What we want is the thickness of a film with (10-10) faces at which InP (wurtzite) has a band gap of 1.43 eV, give or take 0.04 eV. To find it, we run HSE06@PBE calculations in GPAW 26.7.0. Before any of these calculations, the crystal structures had been relaxed with PBE, which is another method. Here the choice is fixed in advance: a run is possible at 3.6, 7.3, 10.9 and 14.6 Å and at no other setting.

We start at 7.3 Å and get 1.74 eV. The result is too high. To find out which way to go, we need a second point, taken at 3.6 Å, and it comes out at 2.33 eV.

That step went the wrong way, so we go to the other side, 14.6 Å, and get 1.43 eV. So we are within the tolerance of the target and can stop here.